**A screen of films with (100) faces for a chosen electron affinity**

Among 15 films with (100) faces, the workflow searches for one with an electron affinity of 4.113 eV within 0.100 eV. The electron affinity is obtained from r2SCAN calculations in VASP 6.6.1, one candidate at a time. The calculations start from structures that were relaxed earlier with PBEsol.

Previous calculations have determined the band gap of each candidate. These values are collected in the table below.

```
candidate       crystal structure             film  band gap (eV)
AlGaInSb3(100)               Imm2           11.1 Å          0.699
Sc3AlN4(100)               I4/mmm            4.4 Å          1.317
Si3Sn(100)                   Pmma  4.0 Å, H-capped          2.123
SiGeSn(100)                  Ima2  8.2 Å, H-capped          1.142
Sn2SeS(100)                Pmn2_1            8.2 Å          1.207
Mg3TeSeS(100)                Imm2           10.7 Å          2.647
VBS4(100)                     I-4            5.0 Å          0.776
GaIn4Sb5(100)                Imm2            6.8 Å          0.300
AlGaInN3(100)                C2/m           15.0 Å          0.232
AlH3(100)                    Pnnm            8.1 Å          3.117
Si5C(100)                   I-4m2  5.3 Å, H-capped          0.439
HfO2(100)                P4_2/nmc            3.6 Å          4.379
TiO2(100)                P4_2/mnm            9.2 Å          2.773
HfTiO4(100)                  C2/m           12.1 Å          3.425
Zn6Te5Se(100)                  C2           19.1 Å          2.002
```

For films with (100) faces, earlier results indicate that the electron affinity is mostly smaller where the band gap is larger. The search uses this to decide which candidate to try. The first calculation is for GaIn4Sb5(100). Its electron affinity comes out as 4.458 eV. Since the value is too high, a candidate with a larger band gap is chosen next. This is AlGaInSb3(100), whose band gap is 0.699 eV, and its result is 4.082 eV. This value matches 4.113 eV within the tolerance, so this crystal is the one that was looked for.